The task is to locate the pressure at which Sr2VFeO6 (P4/mmm) reaches a density of 5.93 g/cm³, with a tolerance of 0.02 g/cm³. Calculations were done with PBEsol in VASP 6.6.1. Runs are available only at 0, 4, 8 and 16 GPa.

Run 1 was made at 0 GPa and gave 5.69 g/cm³. The value so far is too low. Since pressure raises the density, the next run moves to 4 GPa, which gives 5.81 g/cm³.

Drawing a straight line through the last two results puts the target near 8.0 GPa. At 8 GPa, the nearest setting available, the result is 5.93 g/cm³. That is within tolerance of the target, so the search stops here.

Below is the complete list of runs, kept in the order they were performed.

```
pressure (GPa)  density (g/cm³)
0                          5.69
4                          5.81
8                          5.93
```